Which of 14 films that contain silver has a surface energy of 1.22 J/m², to within 0.02 J/m²? The surface energy is obtained candidate by candidate from EAM calculations in LAMMPS. From earlier calculations, the candidates have the following values of mean nearest-neighbour distance.

```
candidate      crystal structure    film  mean nearest-neighbour distance (Å)
AgAu2Pt3(100)                 C2   7.0 Å                               2.7005
Ni2AgAu(010)                C2/m   6.9 Å                               2.5634
AgAu3(100)                I4/mmm   6.1 Å                               2.7869
AlCuAg(11-20)                R3m   4.3 Å                               2.6042
AgAu4(001)                  Immm  22.1 Å                               2.8074
Ag2Pt3(001)                 C2/m  13.5 Å                               2.7210
Ag3Pd(11-20)               P-6m2   7.1 Å                               2.7401
AgPt(11-20)                 R-3m   5.6 Å                               2.6355
Al2CuAg(110)                P4mm   7.9 Å                               2.6959
Ag2Au(10-11)           CdI2 type  12.0 Å                               2.8192
Ag2Pd(100)                  C2/m  16.9 Å                               2.7700
AgAu5(110)                  C2/m   8.2 Å                               2.7131
AgAu2(010)                  Immm   6.1 Å                               2.8040
Ag2Au7(0001)               P-31m  14.2 Å                               2.8183
```

Earlier results for films that contain silver show that those with a larger mean nearest-neighbour distance mostly have a lower surface energy. This trend guides the choice of candidates.

Calculated first, Ag2Au7(0001) has a surface energy of 1.04 J/m².

The value lies below the target. The search therefore moves to Ag3Pd(11-20), with a smaller mean nearest-neighbour distance of 2.7401 Å, and obtains 1.21 J/m².

This crystal thus meets the target of 1.22 J/m² within the tolerance and ends the search after two runs.